## Using the thickness of a hydrogen-capped film with (001) faces to reach a target ionisation energy for Si (diamond)

The task: find the thickness of a hydrogen-capped film with (001) faces at which Si (diamond) has an ionisation energy of 4.923 eV, give or take 0.020 eV. Calculations with PBE, run in ABINIT, will answer it. For this question, the allowed settings are 5.5, 8.2, 10.9 and 13.7 Å. A run at any other setting is not possible.

Starting at 10.9 Å, the result is 5.017 eV. This value is above the target, and one point alone does not show the direction to move. A second run at 5.5 Å gives 5.391 eV. Because the last step took us away from the target, the next setting is 13.7 Å, on the opposite side, giving 4.929 eV. This result is close enough to the target of 4.923 eV, and the search stops here after three runs.